Biaxial strain in the (110) plane as a means of setting the strain normal to the plane of LaRhGe3 (I4mm)

We determine the biaxial strain in the (110) plane at which the strain normal to the plane of LaRhGe3 (I4mm) reaches −1.181 % to within 0.200 %, using optB88-vdW calculations performed with CP2K 2026.2. Calculations could be carried out only at -3, -1.5, +1.5 and +3 %.

At −3 %, the first result is 2.821 %. The value obtained so far is too high. Since a crystal that is stretched in a plane usually gets thinner across it, the next run used −1.5 %, which gave 1.303 %. A linear estimate from the last two runs gives about +1.0 %. The nearest setting that can be used is +1.5 %, yielding −1.155 %. With this result inside the tolerance, the search is complete after three runs in total.